The density of Cr2AlC (P6_3/mmc) as a function of biaxial strain in the (10-10) plane

The question addressed is which biaxial strain in the (10-10) plane brings the density of Cr2AlC (P6_3/mmc) to 5.559 g/cm³, within 0.020 g/cm³. Answers are obtained from vdW-DF-cx calculations carried out in VASP 6.6.1. Within this study, a crystal can be evaluated at -2, -1, 0, +1 and +2 % only.

The initial setting is +1 %. This gives 5.360 g/cm³. So far the value is too low. It is known that stretching a crystal usually lowers its density. The search therefore moves to 0 %, and the result is 5.439 g/cm³. The last step moved in the right direction but not far enough. The next run is therefore made further on, at -1 %, and gives 5.518 g/cm³. The previous step went the right way without going far enough. A run at -2 %, beyond it, yields 5.597 g/cm³. The adjacent settings -2 % and -1 % enclose the target of 5.559 g/cm³ between their results, and no further setting lies between them. Neither result is within the tolerance. The closest result is that of -2 %, 5.597 g/cm³, and a straight line between the two reaches the target near -1.5 %.

The following table summarises all runs in the sequence in which they were performed.

```
strain (%)	density (g/cm³)
1	5.360
0	5.439
-1	5.518
-2	5.597
```